The aim of this part was to find the thickness of a film with (010) faces at which the band gap of ZnCdTe2 (Cm) reached 2.2 eV, within 0.1 eV. To answer this, calculations were run with PBE in CP2K 2026.2. The crystal structures used here had been relaxed beforehand with r2SCAN. Calculations could be done only for the settings 4.4, 6.6, 8.8 and 11.1 Å, and no values between or beyond these were available.

The search began at 6.6 Å, with a result of 1.7 eV. The value was below the target. Since one run could not show the direction, a second run was made at 4.4 Å, which gave 2.2 eV. Since this lay within the tolerance, no further runs were needed, and two runs had been made in total.